## Screening crystals that contain lanthanum by band gap

Our goal is a band gap of 4.5 eV, within 0.2 eV, among 10 crystals that contain lanthanum. We run BLYP in Quantum ESPRESSO on one candidate at a time. We did not relax the structures with the same method. They had already been relaxed with PBE.

For every candidate, the mean atomic mass is known beforehand and listed here.

| candidate | mean atomic mass (u) |
|---|---|
| LaRu2SbO6 (R3) | 56 |
| LaRu2BiO6 (R3) | 65 |
| La2AlGaO6 (R-3) | 47 |
| LaBi2ClO4 (P4/mmm) | 82 |
| LaYO3 (P3m1) | 55 |
| RbLaSn2O6 (P4/mmm) | 56 |
| RbKLa2Sn4O12 (I4/mmm) | 53 |
| La2MgIn9 (P-3m1) | 111 |
| La2ScInO6 (R3) | 53 |
| LaAlO3 (cubic perovskite) | 43 |

Among crystals that contain lanthanum, a higher mean atomic mass mostly goes with a smaller band gap, according to earlier results. That helps us decide which candidate to try.

Our first candidate, RbLaSn2O6, gives a band gap of 1.0 eV.

To bring the result up, we choose La2AlGaO6, whose mean atomic mass of 47 u is lower. Its result is 4.4 eV.

This is the crystal we were looking for, so the search stops here.